For MgSiO3 (P2_1/c), the task is to tune the strain along [100] under uniaxial stress until the minimum direct gap is 5.426 eV, within 0.010 eV. Each setting is calculated with r2SCAN in the unnamed plane-wave code. The crystal structures were relaxed beforehand with PBEsol, a different method from the one used for these values. We can run the calculation at 0, +1.2, +2.4 and +3.6 %, but not at settings between these values.

At 0 %, the starting point, the result is 5.551 eV. The first run already used the setting at the end of the range, and its value came out too high. Only settings on one side remain, so the next run used +2.4 %, which gave 5.428 eV. That meets the target of 5.426 eV within the tolerance, which ends the search after two runs.